Locating a target lattice parameter a among crystals of space group Im-3

Among 12 crystals of space group Im-3, one with a lattice parameter a of 9.18 Å, within 0.05 Å, is sought. The lattice parameter a is calculated for one candidate after another with r2SCAN in the unnamed plane-wave code. The table below gives the mean atomic mass, which is known beforehand for each candidate.

\begin{tabular}{lr}
\hline
candidate & mean atomic mass (u) \\
\hline
IrBi3 & 204.79 \\
CoSb3 & 106.05 \\
NiSb3 & 105.99 \\
LaOs4Sb12 & 138.88 \\
EuRu4P12 & 54.58 \\
CaOs4Sb12 & 133.07 \\
IrAs3 & 104.25 \\
NaFe4Sb12 & 100.44 \\
IrSb3 & 139.38 \\
NaNi4Sb12 & 101.11 \\
NaCo4Sb12 & 101.17 \\
IrP3 & 71.29 \\
\hline
\end{tabular}

Earlier results for crystals of space group Im-3 show that a higher mean atomic mass mostly goes with a larger lattice parameter a. This is used to guide the choice. A lattice parameter a of 9.33 Å is obtained for the first candidate, IrSb3. The value lies above the target. The next candidate, LaOs4Sb12, has a lower mean atomic mass (138.88 u) and yields 9.37 Å. Against the rule of thumb, the result for LaOs4Sb12 lies further from the target, so other factors besides the mean atomic mass must play a role. The search continues. As the value is too high, CaOs4Sb12 is calculated next, its mean atomic mass being lower at 133.07 u. The result is 9.37 Å. This is too high, so a crystal with a lower mean atomic mass is taken next: NiSb3, with 105.99 u. It gives 9.19 Å. With this result, the search is concluded. This crystal meets the target.